Using LDA in SIESTA, I calculate the minimum direct gap of 10 crystals of space group R-3m one at a time until one gives 4.0 eV within 0.2 eV. The table gives the formation energy of each candidate, taken from earlier calculations.

\begin{tabular}{lr}
\hline
candidate & formation energy (eV/atom) \\
\hline
Pb2SeS & -0.632 \\
SrCN2 & -1.135 \\
MgPbS2 & -1.101 \\
Bi2TeSe2 & -0.308 \\
AuIrSe2 & 0.073 \\
PbBi6S10 & -0.513 \\
AlSiTe & -0.226 \\
ScAlN2 & -2.168 \\
CaCN2 & -1.185 \\
AlSiSe & -0.500 \\
\hline
\end{tabular}

I chose candidates with this in mind: among crystals of space group R-3m, earlier results show that the minimum direct gap is mostly smaller where the formation energy is higher.

I start with AlSiSe, whose minimum direct gap comes out at 1.5 eV. Too low, so next comes CaCN2 with a lower formation energy of −1.185 eV/atom, giving 4.1 eV. So this crystal is the one I was looking for, found after two runs.